# Effect of pressure on the lattice parameter c of ZrSi3O8 (R3m)

At what pressure does the lattice parameter c of ZrSi3O8 (R3m) come to 28.007 Å, within 0.004 Å? Calculations with rigid-ion Morse in LAMMPS 22 Jul 2025 answer this. The computed data cover only the settings 0, 0.5, 1, 1.5 and 2 GPa.

The search starts at 0 GPa, with 28.085 Å.

It is known that pressure usually shortens the lattice parameters. As the value obtained so far is too high, 0.5 GPa is chosen next and yields 28.064 Å.

A straight line through the last two runs reaches the target at about 1.86 GPa, and the nearest available setting, 2 GPa, gives 28.006 Å.

This is within the tolerance of the target, and the search ends.